A prescribed volume per atom for Y2Mg (R32) and the share of Y replaced by Lu required to reach it

Calculations with PBEsol, performed with VASP 6.6.1, are used to establish at which share of Y replaced by Lu the volume per atom of Y2Mg (R32) comes to 27.26 Å³ within 0.10 Å³. The settings open to calculation are restricted to 0, 25, 50, 75 and 100 %.

The search is begun at 0 %, where 28.21 Å³ is obtained.

A value that is too high was obtained in the first run, which used the end point of the range of settings. The remaining settings all lie on one side of it, and 25 % is taken next. It gives 27.69 Å³.

A linear estimate from the last two runs places the target at about 46 %. The run is therefore made at 50 %, the nearest available setting, and yields 27.26 Å³.

This is within the tolerance, and the search ends.